The question here is which of 12 crystals of space group P3m1 has a minimum optical phonon frequency of 52.27 cm⁻¹, within 4.00 cm⁻¹. The minimum optical phonon frequency is calculated for one candidate at a time with PBEsol in the unnamed plane-wave code.

As a starting point, the workflow draws on earlier calculations of the bulk modulus, listed here for every candidate.

```
candidate	bulk modulus (GPa)
SiSnC2	170.0
TiCuAg2	124.6
NiAuPdSn	124.3
In3NiCu	96.8
SnPb7	31.0
GaNiCu	150.4
Ga2BSbAs2	77.9
RuWN2	293.0
VMo2SiC4	211.6
AgPdSnSb	89.3
MgZn5Se2S4	69.3
TaNbMo	218.0
```

The choice is guided by earlier results for crystals of space group P3m1, where the minimum optical phonon frequency is mostly higher when the bulk modulus is higher.

The search starts with RuWN2, and the calculation gives 86.03 cm⁻¹.

This is too high, so the next candidate should have a lower bulk modulus. The choice is TaNbMo, whose bulk modulus is 218.0 GPa, and it gives 142.15 cm⁻¹.

For TaNbMo the value moved away from the target, which the rule of thumb did not predict. The bulk modulus therefore does not decide the outcome alone, and the search continues. With the last result too high, MgZn5Se2S4 is chosen next for its lower bulk modulus of 69.3 GPa. Its calculation gives 31.34 cm⁻¹.

Following a straight line through the previous two results, the target should lie at a bulk modulus near 97.4 GPa. Of the crystals not yet calculated, In3NiCu (96.8 GPa) is closest, giving 93.19 cm⁻¹.

A linear estimate based on the last two results points to a bulk modulus of about 78.6 GPa, so Ga2BSbAs2, whose bulk modulus of 77.9 GPa is nearest among those left, is calculated next. It gives 54.03 cm⁻¹.

This crystal satisfies the target within the tolerance, which ends the search after five runs.